# Screening crystals of space group Cm for a target band gap

The task is to find, among 10 crystals of space group Cm, a crystal whose band gap is 0.32 eV to within 0.06 eV. The band gap is computed with PBE in PySCF, one crystal after another. The structures used here were not relaxed with the same method: they had been relaxed with PBEsol beforehand.

The table lists the mean atomic mass of the candidates, which is known in advance.

```
candidate    mean atomic mass (u)
HfSiC2                       57.6
In4AsP3                      78.4
HfGeSn2N4                    68.1
GeSnSb4S8                    66.8
Al2AsP                       40.0
Al3AsP2                      36.3
GeSnSb4Te8                  121.4
Al6Sb3AsP2                   55.3
Ge6Te2Se3S                   80.0
Ge2Bi2Te4Se                 128.1
```

Previous results for crystals of space group Cm indicate that the band gap is mostly smaller when the mean atomic mass is higher. That helps us choose among the candidates.

The first calculation, for Al6Sb3AsP2, gives 0.41 eV. That is too high, so the next candidate has a higher mean atomic mass: HfSiC2, with 57.6 u. It gives 0.84 eV. Here the trend breaks down: HfSiC2 ends up further from the target. We keep in mind that the mean atomic mass is only a rough guide and continue. Since the value exceeded the target, Ge6Te2Se3S, with its higher mean atomic mass of 80.0 u, was taken next, giving 0.33 eV. This is the crystal that meets the target of 0.32 eV, so the search is complete.